The question is at which strain along [001] under uniaxial stress the volume per atom of TiPdSi2 (Pmn2_1) reaches 14.078 Å³, within 0.005 Å³. Calculations with PBEsol in VASP answer it. Runs can be carried out at -1, -0.5, 0, +0.5 and +1 % and at no other settings.

At 0 %, the first run gives 14.106 Å³. At this point the value is too high. The relevant fact is that stretching a crystal usually gives it more volume. This points to −0.5 % as the next setting. The run gives 14.081 Å³. This value is close enough to 14.078 Å³. The search ends after two runs.